My aim in this section is to find the biaxial strain in the (110) plane at which Cu2HgGeS4 (I-42m) attains a volume per atom of 19.55 Å³, to within 0.02 Å³. The calculations were done with PET-OMAD-S, using UPET 0.3.1. The available data are limited to the settings -1, -0.5, 0, +0.5 and +1 %.

At 0 %, the starting point, the result is 19.43 Å³. It is known that stretching a crystal usually gives it more volume. With the current value too low, this points me towards +1 %, where the result is 19.65 Å³. From the last two runs, a linear estimate puts the target at roughly +0.55 %. At +0.5 %, the nearest available setting, the result is 19.54 Å³. That is close enough to 19.55 Å³, and the search is complete.